# Screening crystals that contain strontium for a target elastic constant C33

We seek a crystal with an elastic constant C33 of 68 GPa, within 8 GPa, among 12 crystals that contain strontium. Each candidate is calculated in turn with SevenNet-0, using SevenNet 0.13.0. For each candidate, earlier calculations provide the mean nearest-neighbour distance. They are summarised below.

```
candidate	mean nearest-neighbour distance (Å)
SrEuNF (R3m)	2.56
SrLaCu10 (P6/mmm)	2.61
SrCaBi (I4/mmm)	3.28
Sr3EuSi8 (R32)	2.66
Sr4Bi2O (I4/mmm)	2.89
SrZrAl2O6 (P4/mmm)	2.00
Ba3Na2Sr3 (R3m)	4.07
SrMnTeO6 (P312)	2.01
Sr3Ru2SnO9 (P4/mmm)	2.16
Sr2TiPbO6 (P4mm)	2.09
Sr2SbF (P4/mmm)	2.81
SrCaNF (R3m)	2.53
```

Earlier work on crystals that contain strontium links the mean nearest-neighbour distance to the elastic constant C33 inversely. Where the mean nearest-neighbour distance is larger, the elastic constant C33 mostly falls. This guides the selection. The calculation begins with SrCaBi and yields 53 GPa. This result is too low. A crystal with a smaller mean nearest-neighbour distance is taken next. This is Sr4Bi2O, with a mean nearest-neighbour distance of 2.89 Å, and it gives 58 GPa. The last two results define a straight line that meets the target at a mean nearest-neighbour distance near 2.11 Å. The candidate Sr2TiPbO6, with 2.09 Å, comes closest. The calculation gives 73 GPa. This crystal meets the target of 68 GPa within the tolerance. Three runs were needed in total.